The aim is to find, among 10 crystals that contain germanium, one with a volume per atom of 13.330 Å³ to within 0.600 Å³. Each candidate was calculated in turn with vdW-DF-cx in SIESTA 5.4.2. For all candidates the mean atomic mass is already available:

<table>
<tr><th>candidate</th><th>mean atomic mass (u)</th></tr>
<tr><td>SiGeO4 (P2_1/c)</td><td>27</td></tr>
<tr><td>LiInGe (half-Heusler)</td><td>65</td></tr>
<tr><td>Ge3Sn (Imm2)</td><td>84</td></tr>
<tr><td>GeSnSeS (R3m)</td><td>76</td></tr>
<tr><td>CoGe (P2_13)</td><td>66</td></tr>
<tr><td>GeSnO4 (Pmn2_1)</td><td>43</td></tr>
<tr><td>GeSb2Te2Se2 (R3m)</td><td>104</td></tr>
<tr><td>TiPt3Si3Ge (Pm)</td><td>99</td></tr>
<tr><td>Hf3TaSi3Ge (Pm)</td><td>109</td></tr>
<tr><td>HfGeSn2O8 (Immm)</td><td>51</td></tr>
</table>

Going by earlier results for crystals that contain germanium, candidates with a higher mean atomic mass should mostly have a larger volume per atom, so the choice is made on that basis. Starting with Ge3Sn, we obtain 26.675 Å³. Too high. A lower mean atomic mass should help, so GeSnO4 (43 u) comes next, giving 11.206 Å³. A straight line through the last two results puts the target at a mean atomic mass of about 49 u. Of those left, HfGeSn2O8 comes nearest (51 u), and it gives 11.988 Å³. Linearly, the target should lie at a mean atomic mass of about 65 u. The nearest remaining crystal is LiInGe (65 u), which gives 21.488 Å³. The closest result was 11.988 Å³, obtained for HfGeSn2O8. That is not close enough, as the results and the guiding rule indicate a mean atomic mass between 51 u and 65 u, and no candidate left untried lies in that range. The search therefore closes without a result.